The goal is a volume per atom of 20.078 Å³, within 0.020 Å³, for ZnS (P6_3mc), and the setting we vary is the strain along [0001] under uniaxial stress. All runs use PET-MAD-S 1.6 in UPET 0.3.1. The settings open to us are 0, +1.5, +3 and +4.5 %, and no runs are possible in between.

At 0 %, the first calculation yields 19.587 Å³. Our current value is too low. Physics points the way here: stretching a crystal usually gives it more volume. Following that, we moved to +3 % and obtained 19.896 Å³.

A straight line through the last two runs reaches the target at about +4.8 %. The nearest available setting is +4.5 %, and it gives 20.065 Å³. That is close enough to the target of 20.078 Å³, and no further runs are needed.